Finding the strain along [001] under uniaxial stress that gives MgCd2HgTe4 (Cm) a target density

For MgCd2HgTe4 (Cm) we ask which strain along [001] under uniaxial stress gives a density of 5.802 g/cm³ within 0.004 g/cm³. The answer comes from a series of WC calculations carried out in SIESTA. We can only run the calculation at the following settings: -2.4, -1.2, 0, +1.2 and +2.4 %.

The starting run at 0 % comes out at 5.793 g/cm³. So far the result is too low. We know that stretching a crystal usually lowers its density, and this tells us which side to move to. The next setting is -2.4 %, and it gives 5.835 g/cm³. Since the results at -2.4 % and 0 % are on opposite sides of the target, the next run is at -1.2 %, in between. It gives 5.814 g/cm³. The settings -1.2 % and 0 % are neighbours, and 5.802 g/cm³ lies between their results. Since neither is close enough, we report 0 % as the nearest, with 5.793 g/cm³. A straight line between the two results would give 5.802 g/cm³ at about -0.5 %.